**Screening crystals that contain nitrogen for a prescribed Fermi velocity**

The aim is to find, among 11 crystals that contain nitrogen, a crystal whose Fermi velocity equals 6.749 ×10⁵ m/s to within 0.200 ×10⁵ m/s. Candidates are evaluated successively by MS-PBEl calculations with VASP 6.6.1.

The following table gives the mean nearest-neighbour distance of the candidates, taken from previous calculations.

```
candidate  structure  mean nearest-neighbour distance (Å)
HfTiCN           R3m                                2.204
RuWN2           P3m1                                2.020
NbVN2           P3m1                                1.911
NbAlN2          P3m1                                1.948
TiN         P6_3/mmc                                2.030
NbGaN2          P3m1                                1.991
ZrTiCN           R3m                                2.216
WMoN2           P3m1                                1.992
TiN        rock salt                                2.125
TiMoCN           R3m                                2.124
ZrTiN2         P-6m2                                2.199
```

Among crystals that contain nitrogen, previous calculations indicate that a larger mean nearest-neighbour distance generally accompanies a higher Fermi velocity, and the selection is made accordingly. Calculation of the Fermi velocity of WMoN2, the first candidate, gives 3.767 ×10⁵ m/s. With the result too low, ZrTiN2 is selected for its larger mean nearest-neighbour distance (2.199 Å). Its calculated value is 4.210 ×10⁵ m/s. This result is too low, so a crystal with a larger mean nearest-neighbour distance is chosen next: ZrTiCN, with a mean nearest-neighbour distance of 2.216 Å. It gives 6.866 ×10⁵ m/s. With this result, the desired crystal has been found after three runs in total.